At which strain along [100] under uniaxial stress does the uniaxial stress of Ti3Al8Mo (Amm2) reach -1.127 GPa, within 0.200 GPa? Calculations with PBEsol in GPAW 26.7.0 answer this. Calculations are available only at the following settings: -1.5, -0.75, +0.75 and +1.5 %.

Starting at -1.5 %, the run gives -2.424 GPa. So far the result is too low. It is known that more stretching needs more tensile stress. The search therefore continues with +0.75 % and obtains 1.198 GPa. Drawing a straight line through the last two results puts the target near -0.69 %. At the nearest setting, -0.75 %, the result is -1.200 GPa. The search is complete, since the result now meets the target of -1.127 GPa within the tolerance. It used three runs.